The search here runs through 13 crystals that contain titanium, looking for a density of states near the Fermi level of 0.24 states/eV per atom within 0.03 states/eV per atom. Each candidate is calculated in turn with PBE, using VASP.

For every candidate, the volume per atom is known from previous calculations:

```
candidate    structure  volume per atom (Å³)
TiAl2Ru2W         Imm2                  14.9
TiAl3             Imm2                  16.2
Hf2TiTaN4         Cmmm                  11.0
Ti4WC5            R-3m                  10.2
Ti2RuRe        Heusler                  14.9
TiNbCo2         P4/mmm                  13.5
Ti2Nb            P-3m1                  17.8
TiCdPd2         P4/mmm                  17.0
Ti6AlInC2       P4/mmm                  14.9
ZrTi2TaN4         P4mm                  10.6
ZrHfTi2N4         P4mm                  10.9
Ti3Sn3S2O2          C2                  18.3
Ti3Pd3Si2Ge      P-62m                  15.3
```

Earlier results for crystals that contain titanium show that those with a larger volume per atom mostly have a higher density of states near the Fermi level as well, which helps guide the choice.

The search starts with Ti3Pd3Si2Ge, which gives 0.54 states/eV per atom.

Too high, then. Next is TiNbCo2, whose volume per atom of 13.5 Å³ is smaller, and it yields 0.76 states/eV per atom.

That result for TiNbCo2 does not fit the rule of thumb, showing that more than volume per atom is at play. More candidates remain to be tried. Since the value is above the target, Ti4WC5 follows, its volume per atom of 10.2 Å³ being smaller. It returns 0.24 states/eV per atom.

This crystal fits, and the search ends here.